For TaNiSi (half-Heusler), we searched for the thickness of a film with (110) faces yielding a surface energy of 2.089 J/m² within 0.010 J/m², with each run calculated at the PBEsol level in Quantum ESPRESSO 7.5. Runs can be carried out only at 4, 6, 7.9 and 9.9 Å, with no intermediate settings.

The search starts at 9.9 Å with a result of 2.049 J/m².

With the first run placed at one end of the range of settings and its result too low, all remaining candidates lie on a single side. Among them, 6 Å comes next, and it gives 2.190 J/m².

The results at 6 Å and 9.9 Å enclose the target, so we continued at 7.9 Å between them, which gives 2.083 J/m².

This value is within the tolerance, so the search ends after three runs.